### Searching silicon-doped crystals for a given substitution energy

Our goal is to find, among 13 silicon-doped crystals, a crystal with a substitution energy of 0.442 eV, to within 0.100 eV. The substitution energy is calculated with PBE in Quantum ESPRESSO 7.5, one candidate at a time. From earlier calculations, we already know the change in volume per atom of each candidate:

| candidate | crystal structure | defect | change in volume (%) |
|---|---|---|---|
| Zr2SnC | P6_3/mmc | Si-doped, cell of 32 atoms | 2.7 |
| HfGeO4 | Cmmm | Si-doped, cell of 24 atoms | −2.1 |
| AlOs2W | Heusler | Si-doped, cell of 32 atoms | −0.1 |
| Sc3AlN4 | Pm-3m | Si-doped, cell of 32 atoms | 4.7 |
| VAl3 | I4/mmm | Si-doped, cell of 36 atoms | −0.7 |
| LaGaO3 | R-3c | Si-doped, cell of 30 atoms | 0.0 |
| Al2Pt | antifluorite | Si-doped, cell of 24 atoms | −0.7 |
| AlInP2 | R3m | Si-doped, cell of 28 atoms | −2.6 |
| Ga3In3As4P2 | C222 | Si-doped, cell of 24 atoms | 0.4 |
| AlRu2Mo | Heusler | Si-doped, cell of 32 atoms | −0.2 |
| CsBe2BO3F2 | R32 | Si-doped, cell of 36 atoms | 2.2 |
| Al3InO6 | R3 | Si-doped, cell of 40 atoms | 0.5 |
| GaIn2As2P | P3m1 | Si-doped, cell of 24 atoms | −1.7 |

We can use a trend from earlier results: among silicon-doped crystals, the change in volume per atom and the substitution energy mostly rise together. So when the substitution energy should be higher, we pick a candidate whose change in volume per atom is larger.

1. Starting with Si-doped VAl3, the substitution energy is 0.156 eV.
2. This is below the target. The next crystal is Si-doped AlRu2Mo, whose change in volume per atom of −0.2 % is larger. It gives 0.484 eV.

That matches the target of 0.442 eV, and we can stop after two runs.